The thickness of a film with (100) faces is sought at which the work function of WO2 (rutile) comes to 6.14 eV, to within 0.02 eV. Runs use PBEsol with VASP 6.6.1. All crystal structures are those relaxed with PBE before the present runs. The answer is limited to the computed settings, which are 5, 7.5, 10 and 12.5 Å.

A first calculation at 10 Å yields 6.03 eV. The value is below the target. With one point the direction is unknown, so the next run is at 7.5 Å, giving 6.14 eV. With this run the target of 6.14 eV is reached within the tolerance, after two runs in all.